This search uses PBEsol in Quantum ESPRESSO 7.5 to find out at which strain along [001] under uniaxial stress the Fermi velocity of Co2NiPt (Cmmm) comes to 3.279 ×10⁵ m/s, within 0.006 ×10⁵ m/s. The available settings are limited to -2.25, -1.5, -0.75 and 0 %.

Run one is at 0 % and comes out at 3.236 ×10⁵ m/s. Run one used an extreme setting, and its value was too low. That leaves settings on one side only, and -1.5 % comes next, giving 3.323 ×10⁵ m/s. Using a straight line through the two latest runs, the estimate is about -0.74 %. The nearest setting available is -0.75 %. Result: 3.283 ×10⁵ m/s. That falls within tolerance, which finishes the search in three runs.